Among 13 crystals of three elements, one is sought whose minimum direct gap equals 1.094 eV to within 0.040 eV. Candidates are calculated in turn with HSE06@PBE, using GPAW. Before these calculations, the structures were relaxed with a different method, rev-vdW-DF2. Each candidate is listed below with its mean atomic mass, a quantity already known:

```
candidate	mean atomic mass (u)
CdSn3S4 (C2/m)	75
HgPb2I6 (P3m1)	153
Mo4Te7S (Pm)	109
InBN2 (Amm2)	38
MgGeO2 (Cm)	32
ZnSnO2 (P4/nmm)	54
HfGeTe4 (Cmc2_1)	127
MgPbSe2 (P3m1)	97
MgCdS2 (P-6m2)	50
ZnSnO2 (Pm)	54
Sn2AsBr (Pmn2_1)	98
W4SeS7 (P3m1)	87
LiSbO2 (P4mm)	40
```

Earlier results for crystals of three elements show that those with a higher mean atomic mass mostly have a smaller minimum direct gap. This guides the choice of candidates. The search begins with HfGeTe4. Its minimum direct gap is calculated to be 0.669 eV. A lower mean atomic mass is called for, as the last value was too low. For Sn2AsBr, with a mean atomic mass of 98 u, the calculation gives 1.107 eV. This value agrees with the target of 1.094 eV within the tolerance, so this crystal is the one sought.